# Search over biaxial strain in its plane for a chosen maximum zone-centre phonon frequency without LO shift of HfTe2 (single layer)

The question was at which biaxial strain in its plane the maximum zone-centre phonon frequency without LO shift of HfTe2 (single layer) would be 166 cm⁻¹, with a tolerance of 1 cm⁻¹. It was answered by runs with PET-OMat-S in UPET 0.3.1. The available settings were limited to 0, +1, +2 and +3 %, and no runs were made at other values.

The first run, at 0 %, gave 170 cm⁻¹. At the outermost setting, the first run had returned a value above the target. The search continued on the one remaining side with +1 %, which gave 166 cm⁻¹. This lay within the tolerance, and no further settings were tried.